Search among crystals that contain niobium for a set formation energy

The task is to find a formation energy of -1.14 eV/atom, within 0.05 eV/atom, among 11 crystals that contain niobium. Candidates are calculated one at a time using PBE in VASP. Earlier calculations already provide the mean nearest-neighbour distance for every candidate, listed here.

```
candidate         mean nearest-neighbour distance (Å)
NbW2CN2 (Pm)                                     2.05
Nb4BPSe2 (P-3m1)                                 2.46
Nb2CN (P3m1)                                     2.03
Nb2WMo3 (P3m1)                                   2.77
NbV2MoO8 (Pmmm)                                  1.98
Nb5P6 (P6_3/mcm)                                 2.51
Ta2NbVN4 (Amm2)                                  2.18
HfNbMoC (P-6m2)                                  2.39
TaNb2N3 (P-6m2)                                  2.23
NbMoSe4 (Cmmm)                                   2.54
NbIr2MoO8 (Pm)                                   1.99
```

For crystals that contain niobium, earlier results link a larger mean nearest-neighbour distance to a higher formation energy in most cases. Candidates are picked with this in mind.

The first result, for NbMoSe4, is -0.44 eV/atom. Too high. The next choice is Ta2NbVN4, whose mean nearest-neighbour distance of 2.18 Å is smaller, and its result is -1.14 eV/atom. This is within the tolerance, so this crystal is the one sought.